Goal: among 12 crystals of space group Cm that contain nitrogen, find one with a mean nearest-neighbour distance of 2.1374 Å within 0.0100 Å. The mean nearest-neighbour distance is computed with PET-MAD-S 1.6 in UPET 0.3.1 for one candidate after another.

The mean atomic mass is already known for every candidate and is listed below.

| candidate | mean atomic mass (u) |
|---|---|
| Al3In4BN8 | 41.4 |
| Al2GaPN2 | 30.4 |
| Al5GaAs3P2N | 42.1 |
| ScIn5N6 | 58.6 |
| Al2Ga3In3N8 | 45.0 |
| Ga4Sb3As2N3 | 69.7 |
| Hf2Ti2CN3 | 63.3 |
| Zr3Hf3CN5 | 74.3 |
| YGaN2 | 46.7 |
| Zr2NbSiN2 | 55.2 |
| HfNb2MoN4 | 64.5 |
| Sc3GaIn2N6 | 43.2 |

Earlier results for crystals of space group Cm that contain nitrogen show that those with a higher mean atomic mass mostly have a larger mean nearest-neighbour distance. I used this to guide the choice. The first calculation, for YGaN2, gives a mean nearest-neighbour distance of 2.0121 Å. The value lies below the target, which points to a higher mean atomic mass. The next candidate is ScIn5N6, with 58.6 u, and it yields 2.1435 Å. The result meets the target value 2.1374 Å, so this is the crystal I was looking for.